Which of 12 crystals of space group P-3m1 has a maximum zone-centre phonon frequency without LO shift of 213.0 cm⁻¹, to within 20.0 cm⁻¹? To answer this, the maximum zone-centre phonon frequency without LO shift is calculated candidate by candidate with PBE, using VASP.

For each candidate, the bulk modulus is already known from previous calculations, as the table shows.

\begin{tabular}{lr}
\hline
candidate & bulk modulus (GPa) \\
\hline
AlGa2N3 & 224 \\
KTlI2 & 12 \\
CsTlCl2 & 15 \\
LaIn2N3 & 136 \\
ZnPtSn2 & 72 \\
Sc2AlN3 & 211 \\
CeCuSiH & 93 \\
NaLiTa2O4 & 158 \\
Ge2PbSe3 & 53 \\
Rb2PtSi2 & 21 \\
CsTlBr2 & 13 \\
Rb2SnF6 & 22 \\
\hline
\end{tabular}

The choice of candidate follows a trend seen in earlier results for crystals of space group P-3m1: where the bulk modulus is higher, the maximum zone-centre phonon frequency without LO shift is mostly higher as well.

For Ge2PbSe3, with which the search opens, the result is 175.4 cm⁻¹. To raise the value toward the target, a crystal with a higher bulk modulus is chosen next: ZnPtSn2, at 72 GPa, which gives 204.6 cm⁻¹. Since the value falls inside the tolerance, the search ends here with this crystal as the one sought.